## TaNbN2 (P3m1): pressure required for a specified density

This search looks for the pressure that brings the density of TaNbN2 (P3m1) to 9.801 g/cm³, to within 0.020 g/cm³, using r2SCAN calculations in VASP 6.6.1. Calculations can be performed at 0, 2.5, 5 and 10 GPa only.

At 0 GPa, the first run yields 9.595 g/cm³. The current value is too low. Since pressure raises the density, the next run uses 5 GPa, which gives 9.791 g/cm³. With this result inside the tolerance, the workflow finishes after two runs.